Using PBE in GPAW 26.7.0, we look for the thickness of a film with (11-20) faces that brings the surface energy of Al2CS (R3m) to 1.299 J/m², allowing a tolerance of 0.007 J/m². It should be kept in mind that the calculations were restricted to 5.2, 6.9, 8.7 and 10.4 Å.

We begin at 10.4 Å, where the calculation yields 1.149 J/m². A value that is too low at the very end of the range leaves only one direction open. The search accordingly moves to 8.7 Å, where the result is 1.167 J/m². The last step went in the right direction but not far enough, so the next run goes further, to 6.9 Å. It gives 1.170 J/m². The change was in the right direction but too small, so we go on to 5.2 Å and obtain 1.297 J/m². With the result now inside the tolerance, the search ends. It required four runs in all.

The runs discussed so far are gathered below, arranged in the sequence in which they were performed.

| thickness (Å) | surface energy (J/m²) |
|---|---|
| 10.4 | 1.149 |
| 8.7 | 1.167 |
| 6.9 | 1.170 |
| 5.2 | 1.297 |